Which of 16 crystals of three elements had a minimum direct gap of 0.54 eV, within 0.10 eV? The minimum direct gap was calculated for one candidate at a time with PBE in Quantum ESPRESSO. All crystal structures had been relaxed beforehand using PBEsol. The mean atomic mass was already known for every candidate, as the table below lists.

```
candidate                  mean atomic mass (u)
Y3InN4 (P4/mmm)                           54.70
YAlN2 (P3m1)                              35.98
CsPbI3 (I4/mcm)                          144.16
HgPdP4 (Pc)                               71.82
BeCd3O4 (P3m1)                            51.28
GaAsO4 (P3_121)                           34.77
Sn2CO6 (C222)                             38.38
BaZrO3 (cubic perovskite)                 55.31
Si2GeO6 (C222)                            24.98
LiCu3O2 (R-3m)                            38.26
AlIn2As3 (P3m1)                           80.23
Y2Ge2O7 (Fd-3m)                           39.55
CsSnI3 (cubic perovskite)                126.46
Zn2TeS (P3m1)                             72.60
Al2In3Sb5 (I-4m2)                        100.72
La2Ti2O7 (Fd-3m)                          44.14
```

Among crystals of three elements, a higher mean atomic mass had mostly gone together with a smaller minimum direct gap in earlier results. The search made use of this.

Y2Ge2O7 was calculated first. Its minimum direct gap came to 3.61 eV. Since the value was above the target, Al2In3Sb5 was tried next, with a higher mean atomic mass of 100.72 u. The result was 0.30 eV. That was too low, so the next candidate had a lower mean atomic mass: AlIn2As3, with 80.23 u. It gave 0.23 eV. AlIn2As3 went against the rule of thumb and moved the result away from the target. Other factors besides the mean atomic mass were at work, and the search continued. With the result too low, the next pick was Zn2TeS, whose mean atomic mass was lower at 72.60 u. It gave 0.34 eV. Fitting a straight line to the two latest results gave a mean atomic mass of about 58.73 u. The nearest remaining candidate, BaZrO3 with 55.31 u, yielded 3.44 eV. A linear estimate from the last two results pointed to a mean atomic mass of roughly 71.48 u. The closest candidate left was HgPdP4 (71.82 u), which gave 0.58 eV. With that result, the search had found its crystal after six runs.